**Setting the minimum direct gap of CaSiO3 (cubic perovskite) through the choice of pressure**

Calculations with DD-r2SCANH in VASP 6.6.1 determine at which pressure the minimum direct gap of CaSiO3 (cubic perovskite) reaches 8.864 eV within 0.030 eV. Before the calculations, each structure was relaxed with HSE06. Calculations are available only at 0, 3, 6 and 9 GPa.

Starting at 3 GPa, the result is 8.645 eV. This falls short of the target, and a single point does not show which way to move. A run at 9 GPa gives 9.039 eV. A linear estimate from the last two runs puts the target at about 6.3 GPa. The nearest setting available is 6 GPa, which gives 8.847 eV. This is within tolerance of the target, and the search ends.